# Tuning the density of Si7Ge (Amm2) by varying the biaxial strain in the (100) plane

Search over biaxial strain in the (100) plane for Si7Ge (Amm2), target density 2.73 g/cm³ within 0.01 g/cm³, using PBEsol in GPAW 26.7.0. The settings are limited to -1, -0.5, 0, +0.5 and +1 %.

Run 1, at -0.5 %, gives 2.75 g/cm³. Because stretching a crystal usually lowers its density and the current value is too high, 0 % is tried next. It gives 2.73 g/cm³. That meets the target of 2.73 g/cm³ within tolerance after two runs. Search complete.